Which of 9 crystals that contain tellurium gives a minimum direct gap of 4.84 eV? We accept results within 0.10 eV. Calculations use DD-r2SCANH in VASP, one candidate at a time. The crystal structures were relaxed beforehand with r2SCAN. The table below gives the known mean atomic mass of each candidate.

```
candidate,structure,mean atomic mass (u)
MgCdTe2,R3m,98
TeSeO4,Ima2,45
La4TeSO4,Cmmm,78
Mg2AlCuTe4,I-42m,81
InCu2BTe4,I-4,95
ZnTe,zinc blende,96
Bi4TeSO4,Cmmm,106
Rb2Te,antifluorite,100
CdTe,zinc blende,120
```

In earlier results for crystals that contain tellurium, candidates whose mean atomic mass is higher mostly have a minimum direct gap that is smaller. We rely on this when choosing.

First up is Mg2AlCuTe4, with a minimum direct gap of 2.73 eV. Since the value is too low, we look for a lower mean atomic mass. TeSeO4 has 45 u. It gives 4.95 eV. Above target. The next choice is La4TeSO4, with a higher mean atomic mass of 78 u. Its result is 3.95 eV. The search has stopped without a match. Going by the results so far and the search rule, the wanted crystal should have a mean atomic mass between 45 u and 78 u. None of the untried candidates falls in that range. The closest result was TeSeO4's, at 4.95 eV.